At which share of Sb replaced by As does FeSbS (P2_1/c) reach a volume per atom of 16.03 Å³, within 0.10 Å³? PBEsol calculations in VASP answer this. Only the settings 0, 25, 50, 75 and 100 % are available for runs.

At 25 %: 15.49 Å³. Too low, and one run shows no direction, so a second run follows at 75 %: 14.44 Å³.

Wrong direction, so the next run goes to the other side, at 0 %: 15.98 Å³. The result is close enough to 16.03 Å³, so the search is complete after three runs.